The question is which of 11 crystals of four elements has a formation energy of -2.413 eV/atom, within 0.090 eV/atom. We calculate the formation energy one candidate at a time with r2SCAN in VASP 6.6.1.

The table gives the mean atomic mass of each candidate, which is known in advance.

```
candidate           mean atomic mass (u)
In2NiCu4Ag (Pm)                     81.3
Tl2GeSnCl6 (Pm)                     81.3
TiSiGeO6 (P2)                       27.2
CsLiSn4Cl10 (I422)                  60.6
ZrSiSnC (Pmm2)                      62.5
Y2NbTe2S (P-3m1)                    93.0
SrCaRu2O6 (P4/mmm)                  42.6
KGaSeO (Pmm2)                       50.9
GaBSbP (R3m)                        58.3
Sc3Si2N3O4 (I-4m2)                  24.8
In6As4PN (Pm)                       86.1
```

Earlier results for crystals of four elements show that a higher mean atomic mass mostly goes with a higher formation energy. We use that to guide the choice. Our first run is on In2NiCu4Ag, which gives 0.015 eV/atom. Too high. Next is Sc3Si2N3O4, whose mean atomic mass is lower at 24.8 u, and it gives -2.355 eV/atom. So this is the one, and the search ends here.